Among 8 crystals of space group Cmmm that contain nitrogen, the one with a volume per atom of 9.60 Å³, within 0.20 Å³, is sought. The volume per atom is calculated with r2SCAN+SOC in the unnamed plane-wave code for one candidate at a time. The following table gives the known mean atomic mass of every candidate.

```
candidate,mean atomic mass (u)
Ti4CN3,30.69
ZrTi3N4,36.36
Hf4CN3,96.00
Sc3AlN4,27.23
Sc3InN4,38.21
ZrHfN,94.57
Zr4CN3,52.37
Hf2TiN,104.71
```

Among crystals of space group Cmmm that contain nitrogen, earlier results show that the volume per atom is mostly larger where the mean atomic mass is higher. The candidates are chosen with this in mind.

A first calculation is made for Hf4CN3, yielding 11.79 Å³. A lower mean atomic mass is sought in the next candidate because the last result lies above the target. This leads to ZrHfN, with 94.57 u, which gives 15.73 Å³. Contrary to expectation, ZrHfN gives a value further from the target. This indicates that the mean atomic mass is not all that counts, and further candidates are considered. A lower mean atomic mass is sought in the next candidate because the last result lies above the target. This leads to Ti4CN3, with 30.69 u, which gives 9.63 Å³. The search ends here, since this crystal reaches the target of 9.60 Å³ within the tolerance after three runs.